One of 10 crystals of space group Cm is wanted with an effective hole mass of 0.314 mₑ, within 0.008 mₑ. Candidates are calculated one at a time with PBE+D3, using GPAW. The crystal structures used here had previously been brought to equilibrium with r2SCAN. Each candidate's band gap has been calculated before, and those values are collected below.

<table>
<tr><th>candidate</th><th>band gap (eV)</th></tr>
<tr><td>Al5Ga3Sb8</td><td>0.50</td></tr>
<tr><td>ZnCd3TeSe2S</td><td>0.60</td></tr>
<tr><td>Zn3CdTeSe2S</td><td>0.86</td></tr>
<tr><td>ZnCd5S6</td><td>1.20</td></tr>
<tr><td>Al5Ga3Sb2As6</td><td>0.73</td></tr>
<tr><td>MgCd5S6</td><td>1.42</td></tr>
<tr><td>Al5Ga3As8</td><td>1.10</td></tr>
<tr><td>Al8In2Sb5P5</td><td>0.53</td></tr>
<tr><td>Cd5HgS6</td><td>0.80</td></tr>
<tr><td>Al5Ga3Sb3As5</td><td>0.32</td></tr>
</table>

Past results for crystals of space group Cm suggest that a larger band gap mostly comes with a larger effective hole mass. The search leans on that tendency when picking candidates.

1. To start with, Al5Ga3As8 is calculated and gives 0.171 mₑ.
2. Being too low, the result points towards a larger band gap, so MgCd5S6 is tried next. Its band gap is 1.42 eV, and it yields 0.365 mₑ.
3. Being too high, the result points towards a smaller band gap, so ZnCd5S6 is tried next. Its band gap is 1.20 eV, and it yields 0.310 mₑ.

The result sits close enough to the target to settle the matter, and the search ends with this crystal after three runs.